Search for a target density among crystals that contain oxygen

The aim is to find which of 10 crystals that contain oxygen has a density of 3.935 g/cm³, within 0.100 g/cm³. The density is calculated for one candidate at a time with PBE in SIESTA 5.4.2.

The following table gives the known mean atomic mass of every candidate.

```
candidate           mean atomic mass (u)
SrAs2O6 (P-31m)                    37.05
GaInO3 (R32)                       46.51
Co3O4 (Fd-3m)                      34.40
Mg2Ag2CO (R3m)                     48.73
Zr2GaTlO6 (Amm2)                   55.25
Ba2NbBiO6 (P4/mmm)                 67.25
Cs2BrClO6 (Cm)                     47.72
BaSn2PbO6 (P4/mmm)                 67.79
TiTa2MoO8 (Imm2)                   52.81
KIO4 (F-43m)                       38.33
```

For crystals that contain oxygen, a higher mean atomic mass has in earlier results usually been accompanied by a higher density. The next candidate was selected accordingly.

The first candidate is KIO4, with a calculated density of 2.602 g/cm³. The result lies below the target, so Cs2BrClO6, whose mean atomic mass is higher at 47.72 u, is calculated next. It yields 3.915 g/cm³. This crystal is therefore the one sought.